We wish to know the biaxial strain in the (100) plane at which the band gap of Ga2AsP (P-4m2) comes to 0.787 eV, give or take 0.020 eV. Calculations with PBEsol, carried out in FLEUR, will settle the question. It should be borne in mind that the atomic positions and cell shapes come from a prior relaxation with PBE. Only the settings -1, 0, +1 and +2 % can be computed. Intermediate values are not available.

Starting at 0 %, the result is 0.739 eV.
The result falls short of the target, and one run gives no sense of direction, so the next trial is at −1 %. It returns 0.797 eV.
This meets the target of 0.787 eV within the tolerance, and the search ends after two runs.
By interpolation between the runs made, the value would equal 0.787 eV at roughly −0.83 %.